Thickness of a film with (010) faces and the density of states near the Fermi level of TiNi (P2_1/m)

At which thickness of a film with (010) faces does the density of states near the Fermi level of TiNi (P2_1/m) come to 1.322 states/eV per atom, within a tolerance of 0.020 states/eV per atom? This is established through calculations with PBEsol using Quantum ESPRESSO 7.5. Only the settings 6, 7.9, 9.9 and 11.9 Å are accessible to calculation.

An initial calculation at 9.9 Å yields 0.985 states/eV per atom. This value is too low, and a single run does not indicate in which direction to proceed. A second run is therefore made at 6 Å, giving 1.333 states/eV per atom. The target is thereby reached within the tolerance, and the search closes after two runs.